Which of 10 crystals that contain niobium has a maximum zone-centre phonon frequency without LO shift of 350.2 cm⁻¹, within 20.0 cm⁻¹? We calculated the maximum zone-centre phonon frequency without LO shift with r2SCAN in the unnamed code, one candidate at a time.

Earlier calculations provide the volume per atom for all candidates, as summarised below.

\begin{tabular}{lrr}
\hline
candidate & structure & volume per atom (Å³) \\
\hline
NbSn3S8 & R-3m & 23.47 \\
NbRuGe & P-6m2 & 15.35 \\
NbAlO4 & C2/m & 11.76 \\
NbSi2 & Fddd & 14.67 \\
Sc2NbSbO8 & Cm & 13.69 \\
NbVN2 & Pmm2 & 9.73 \\
NbVO4 & Pmn2\_1 & 12.15 \\
NbVMo & I4mm & 15.56 \\
HfNbSi & P3m1 & 19.05 \\
TiNbMo2 & Heusler & 16.18 \\
\hline
\end{tabular}

Among crystals that contain niobium, a larger volume per atom has mostly been found together with a lower maximum zone-centre phonon frequency without LO shift in earlier results, and the selection of candidates was guided accordingly.

1. The search started with NbVO4, whose maximum zone-centre phonon frequency without LO shift comes out as 761.6 cm⁻¹.
2. To lower the result, we selected a crystal with a larger volume per atom: HfNbSi, at 19.05 Å³. Its calculation yields 408.9 cm⁻¹.
3. As the result exceeds the target, we turned to a crystal with a larger volume per atom, namely NbSn3S8 (23.47 Å³), which yields 342.0 cm⁻¹.

As this value matches the target within the tolerance, the search ends with this crystal, after three runs in total.